### Finding the biaxial strain in the (001) plane that gives Pt2SiGe (Pmn2_1) a target volume per atom

For Pt2SiGe (Pmn2_1), the volume per atom should come to 16.34 Å³, within 0.05 Å³. Calculations with PBE in VASP determine the biaxial strain in the (001) plane needed. Calculations are available only at the following settings: -3, -1.5, 0, +1.5 and +3 %.

At 0 %, the result is 16.12 Å³. The value so far is too low. Since stretching a crystal usually gives it more volume, the next run moves to +3 %, which gives 16.59 Å³. The linear estimate from the last two runs is about +1.4 %. We take +1.5 %, the nearest setting available, and obtain 16.36 Å³. That falls within the tolerance, which ends the search. It took three runs in total.